### Finding a band gap match among crystals of space group P6_222

Target: band gap of 4.6 eV, tolerance 0.3 eV, among 9 crystals of space group P6_222. Band gap is computed per candidate, using PBE0@PBE in GPAW. Before this step, each structure was relaxed with PBEsol.

Known mean atomic mass for each candidate:

| candidate | mean atomic mass (u) |
|---|---|
| ZnF2 | 34 |
| SnO2 | 50 |
| CdTe | 120 |
| SiO2 | 20 |
| ZnTe | 96 |
| CdF2 | 50 |
| MgF2 | 21 |
| BeF2 | 16 |
| ZnSe | 72 |

Earlier results on crystals of space group P6_222 show a trend: where mean atomic mass is higher, band gap is mostly smaller. Candidates are chosen with this in mind.

1. Starting with ZnF2, the band gap comes out as 7.5 eV.
2. The result is above target, so ZnSe, with a higher mean atomic mass of 72 u, is next. It gives 2.3 eV.
3. Result too low. Next candidate SnO2, mean atomic mass 50 u, lower than before. Result 4.4 eV.

This crystal meets the target within tolerance. The search stops here.